The pressure at which B2SbAs (R3m) reaches a given lattice parameter c

Let us ask at what pressure the lattice parameter c of B2SbAs (R3m) equals 17.176 Å, allowing a tolerance of 0.020 Å. The answer comes from calculations with LDA, made in Quantum ESPRESSO. Calculations are available only at the following settings: 0, 2, 4 and 8 GPa.

At 0 GPa, the starting point, the result is 17.269 Å. The value so far is too high. Since pressure usually shortens the lattice parameters, the next setting lies on the side that corrects this, and it is 2 GPa. It gives 17.183 Å. The target of 17.176 Å is thus met within the tolerance, and the search ends.